## A target maximum zone-centre phonon frequency without LO shift among crystals that contain selenium

Among 11 crystals that contain selenium, a crystal with a maximum zone-centre phonon frequency without LO shift of 209 cm⁻¹ within 10 cm⁻¹ is sought. The maximum zone-centre phonon frequency without LO shift is calculated for one candidate at a time, with PET-OMAD-S in UPET. The mean nearest-neighbour distance of each candidate is known from earlier calculations and is listed below.

\begin{tabular}{lr}
\hline
candidate & mean nearest-neighbour distance (Å) \\
\hline
CrWMoTeSe12 (P4) & 2.33 \\
Cd4TeSeS2 (Pm) & 2.57 \\
SnPbSe2 (R-3m) & 3.00 \\
Zn3CdTe2Se2 (Pm) & 2.51 \\
Na3SbSe4 (I-43m) & 2.71 \\
Sn2Pb3Te4Se (I4mm) & 3.10 \\
Sn6SeS5 (P-3m1) & 2.88 \\
Cd4Te3Se (P-4m2) & 2.75 \\
Mg2Zn3SeS4 (R3m) & 2.35 \\
Cd5Te4Se (R3m) & 2.76 \\
ZnPb2SeS2 (I-4m2) & 2.61 \\
\hline
\end{tabular}

Earlier results for crystals that contain selenium show that those with a larger mean nearest-neighbour distance mostly have a lower maximum zone-centre phonon frequency without LO shift. For crystals that contain selenium, this is used to guide the choice. A value of 113 cm⁻¹ is calculated for the first candidate, Sn2Pb3Te4Se. With the result too low, Sn6SeS5 is calculated next, as its mean nearest-neighbour distance of 2.88 Å is smaller. The value obtained is 212 cm⁻¹. This is the crystal that was looked for. The search is concluded after two runs.